**Finding the share of Ga replaced by Al that gives GaSb (zinc blende) a chosen density**

The question is which share of Ga replaced by Al gives GaSb (zinc blende) a density of 5.0 g/cm³, with a tolerance of 0.1 g/cm³. Runs with PBE in VASP settle it. The setting must come from the list 0, 25, 50, 75 and 100 %, as these are the only values at which a run is possible.

The first run, at 50 %, gives 4.7 g/cm³. The result lies below the target. Since a single run does not show the direction, we try 0 % next and obtain 5.3 g/cm³.

Drawing a straight line through the last two results, we expect the target at about 25 %. The nearest setting we can use is 25 %, which yields 5.0 g/cm³. This meets the target 5.0 g/cm³ within the tolerance and ends the search after three runs.